We want the strain along [001] under uniaxial stress at which TiWSi2 (Imm2) has a Fermi velocity of 5.123 ×10⁵ m/s, give or take 0.020 ×10⁵ m/s. To find it we run PBEsol calculations with VASP. Keep in mind, though, that runs are possible at -1, -0.5, 0, +0.5 and +1 % and nowhere in between.

First we try -0.5 %. That gives 5.301 ×10⁵ m/s.

Too high, but one run alone doesn't show the direction, so we try +0.5 % next and get 5.124 ×10⁵ m/s. That is within the tolerance of the target, so the search stops here.